**Lattice parameter c of BaGe3SnO9 (P-6c2) as a function of pressure**

We seek the pressure at which BaGe3SnO9 (P-6c2) has a lattice parameter c of 10.199 Å, to within 0.010 Å. The lattice parameter c is calculated with PET-MAD-S 1.6 using UPET 0.3.1. Consider only 0, 4, 8 and 16 GPa, since runs at any other setting are not possible here.

At 8 GPa, the calculation yields 10.131 Å.

The value so far is too low. Since pressure usually shortens the lattice parameters, the next setting is 0 GPa. It gives 10.290 Å.

A linear estimate based on the last two runs gives about 4.6 GPa. At 4 GPa, the nearest available setting, the result is 10.204 Å.

This lies within the tolerance, and the search ends.